## Selecting from crystals that contain manganese by net spin moment per atom

Question: which of 11 crystals that contain manganese has a net spin moment per atom of 0.73 μB, within 0.06 μB? The net spin moment per atom is calculated one candidate at a time with PBEsol in GPAW 26.7.0.

The table lists the density of states near the Fermi level of each candidate, taken from earlier calculations.

```
candidate             DOS within 0.2 eV of the Fermi level (states/eV per atom)
MnCoSb4 (P2/m)                                                            0.492
MnFe2Co5Pt2 (P4mm)                                                        0.960
MnFe5Co2Pt2 (P4/mmm)                                                      0.914
MnAu4 (I4/m)                                                              0.303
ZrMnC (I-4m2)                                                             0.823
MnFeCo3Ni3 (P-4m2)                                                        1.167
Sr2MnWO6 (Fm-3m)                                                          0.313
TaMnC2 (Amm2)                                                             0.555
Cs2NaMnF6 (Fm-3m)                                                         0.491
MnNiP (P-62m)                                                             0.606
Ba2MnHgO4 (P4/mmm)                                                        0.195
```

Among crystals that contain manganese, a higher density of states near the Fermi level has mostly gone with a larger net spin moment per atom in earlier results. The search uses this to pick candidates. Cs2NaMnF6 is calculated first and gives 0.40 μB. Too low. MnNiP, whose density of states near the Fermi level is 0.606 states/eV per atom, is higher in density of states near the Fermi level and gives 0.73 μB. This crystal meets the target within the tolerance. The search stops here.